The question here is at which biaxial strain in the (001) plane the volume per atom of CuH4C5SN3 (P2_1) reaches 11.33 Å³, within 0.01 Å³. We answer it with PBE+D3(BJ) calculations in VASP. Runs can be done at -1, -0.5, 0, +0.5 and +1 %, but not at any setting in between or beyond.

The first run, at +0.5 %, gives 11.42 Å³. So far the value is too high. Since stretching a crystal usually gives it more volume, the next setting to try is 0 %, which gives 11.38 Å³.

A linear estimate from the last two runs points to about -0.63 %. We use -0.5 %, the nearest setting we can run, and obtain 11.33 Å³. That is close enough to the target of 11.33 Å³, so the search ends after three runs.

All runs from this study are collected in the following table, from first to last.

```
strain (%)  volume per atom (Å³)
0.5                        11.42
0                          11.38
-0.5                       11.33
```